# Search over pressure for a target volume per atom in Tl (hcp)

This search looks for the pressure that brings the volume per atom of Tl (hcp) to 29.47 Å³ within 0.30 Å³. All runs use PBEsol in the unnamed plane-wave code. The available settings were limited to -2, -1, 0, 0.9, 2.1, 4.5, 9, 15, 22.5 and 30 GPa.

The search begins at 0 GPa, with a result of 28.60 Å³. With the value too low, the choice of the next setting follows from the fact that pressure lowers the volume per atom. It is -2 GPa, with a result of 30.49 Å³. A straight line through the last two runs reaches the target at about -0.92 GPa. The nearest available setting is -1 GPa, which gives 29.39 Å³. With this value inside the tolerance, the search stops after three runs.